# Finding the biaxial strain in the (001) plane at which VClO (Pmmn) reaches a target volume per atom

To find the biaxial strain in the (001) plane that brings the volume per atom of VClO (Pmmn) to 16.103 Å³ (tolerance 0.030 Å³), we ran a series of r2SCAN+D3(BJ) calculations in VASP. Within this study, runs can be made at -2.4, -1.6, -0.8 and 0 % and at no other setting.

Starting from -1.6 %, we obtain 16.050 Å³.

At this stage the result was too low. It is known that stretching a crystal usually gives it more volume, so -0.8 % was chosen next, giving 16.178 Å³.

Between the adjacent settings -1.6 % and -0.8 % the result passes through the target of 16.103 Å³, yet neither falls within the tolerance. -1.6 % gives the nearest value, 16.050 Å³. Interpolating linearly, the target would be met at about -1.27 %.